Screening crystals of space group F-43m for a chosen elastic constant C11

Among 13 crystals of space group F-43m, I searched for one with an elastic constant C11 within 6.00 GPa of 150.36 GPa, calculating the candidates one at a time with rigid-ion Morse in LAMMPS. The following table shows, for every candidate, the volume per atom known from earlier calculations.

| candidate | volume per atom (Å³) |
|---|---|
| TiGeO4 | 22.0 |
| ZnCr4CoO8 | 10.5 |
| ZrSiO4 | 24.4 |
| SnSiO4 | 22.5 |
| Mg4SiSnO8 | 10.8 |
| TiNi4SiO8 | 10.1 |
| MgCr4NiO8 | 10.5 |
| MgAl4CoO8 | 9.4 |
| TiSiO4 | 20.0 |
| MgSc4ZnO8 | 11.9 |
| SiGeO4 | 18.9 |
| Zn4SiSnO8 | 10.5 |
| BaSrZrGeO6 | 13.0 |

I relied on a trend seen in earlier results for crystals of space group F-43m: where the volume per atom is larger, the elastic constant C11 mostly falls.

1. My first calculation was for TiGeO4. The result is 123.09 GPa.
2. The result lies below the target, so the next candidate was TiSiO4, with a smaller volume per atom of 20.0 Å³. Its result is 132.70 GPa.
3. That is too low, so I turned next to a crystal with a smaller volume per atom: SiGeO4, whose volume per atom is 18.9 Å³. It gives 152.50 GPa.

So this is the crystal that the search was meant to find, reached after three runs.